This search determines the pressure that brings the density of states near the Fermi level of NiPtRu2 (P2/m) to 1.486 states/eV per atom, within 0.005 states/eV per atom. Calculations use optB88-vdW and are performed in SIESTA. Runs are available only at the following settings: 0, 3, 6 and 12 GPa.

First run: setting 0 GPa, result 1.576 states/eV per atom. The initial run, at the outermost available setting, gave a value that is too high. One side of the range is left. 3 GPa is tried next and yields 1.551 states/eV per atom.

A straight line through the last two runs reaches the target at about 10.8 GPa. The nearest available setting is 12 GPa, which gives 1.486 states/eV per atom. The search is terminated: the tolerance is satisfied after three runs.